### Finding the pressure that gives CsO2 (I4/mmm) a chosen basal-plane Drude plasma energy

Here we look for the pressure at which the basal-plane Drude plasma energy of CsO2 (I4/mmm) equals 1.371 eV, within 0.008 eV, based on PBE calculations in VASP. Runs are available only at the following settings: 0, 0.5, 1, 1.5 and 2 GPa.

The first run, at 0 GPa, gives 1.258 eV. A first run at the edge of the range gave too low a value. There is nothing further out to try, so the search moves inward to 0.5 GPa, which yields 1.292 eV. Drawing a straight line through the last two results puts the target near 1.66 GPa. The closest setting on offer is 1.5 GPa, and it gives 1.372 eV. This result is close enough to the target of 1.371 eV, and the search stops after three runs.